Calculations with HSE06 in VASP are run on one candidate at a time to find which of 11 films that contain boron has an electron affinity of 4.06 eV, within 0.03 eV. Structural relaxation was done in a separate, earlier step with PBE, and the values here were computed on the resulting structures.

The following table lists the candidates together with their band gap, which earlier calculations had already provided.

```
candidate	crystal structure	film	band gap (eV)
Al5B5Sb2As8(11-20)	–	9 Å, Sb at the surface	1.027
AlBSbAs(11-20)	R3m	3.9 Å	1.960
B6P(0001)	R-3m	7.9 Å	2.240
In2B2SbP3(11-20)	–	7 Å, Sb at the surface	0.966
BAs(110)	zinc blende	20.4 Å	1.038
B2PN(11-20)	P3m1	7.2 Å	1.890
AlB3N4(11-20)	P3m1	6.8 Å	3.412
InBPN(11-20)	R3m	10.2 Å	0.959
Ga2BAs3(100)	Imm2	7.6 Å	1.272
B6As2PN3(10-10)	P31m	13.4 Å	0.973
B2Te5(100)	I4/m	16.0 Å	1.172
```

For films that contain boron, earlier results show that the band gap and the electron affinity mostly move in opposite directions, with a larger band gap usually meaning a smaller electron affinity. This pattern guided which candidates were tried. Calculating AlBSbAs(11-20) first yields an electron affinity of 3.75 eV. To bring the value up, the search turns to Ga2BAs3(100), which has a smaller band gap of 1.272 eV. Its result is 4.08 eV. This crystal is therefore the one the search was looking for, found after two runs.